At which strain along [001] under uniaxial stress does the volume per atom of K2SiF6 (Fm-3m) reach 15.06 Å³, within 0.01 Å³? We answer this with calculations using PBE+D3 in GPAW. For this question, the runs are limited to -1.6, -0.8, 0, +0.8 and +1.6 %. Other settings cannot be computed here.

The calculation at 0 % comes first and gives 14.97 Å³. The current result is too low. We can use what we know, namely that stretching a crystal usually gives it more volume, to pick +0.8 % as the next setting. It gives 15.01 Å³. A straight line through the last two runs reaches the target at about +1.80 %. The nearest setting available is +1.6 %, and it gives 15.05 Å³. That is close enough to the target of 15.06 Å³, so the search stops here after three runs.